### Dependence of the minimum direct gap of Si11Ge (C2) on shear strain between [100] and [010]

The target is a minimum direct gap of 0.520 eV for Si11Ge (C2), within 0.007 eV. The corresponding shear strain between [100] and [010] is located by a sequence of PBEsol calculations in SIESTA 5.4.2. The crystal structures used here had previously been relaxed with r2SCAN. Calculations can be carried out only at 0, +0.75, +1.5 and +2.25 %.

The search begins at 0 %, where the value is 0.556 eV. The search began at an extreme of the available settings. The value obtained there was too high, which leaves only settings on one side. Of these, +1.5 % is taken next and gives 0.470 eV. Linear estimation from the last two results places the target near +0.63 %. The closest setting available is +0.75 %, where the value is 0.519 eV. The target, 0.520 eV, is thus reached within the tolerance after three runs.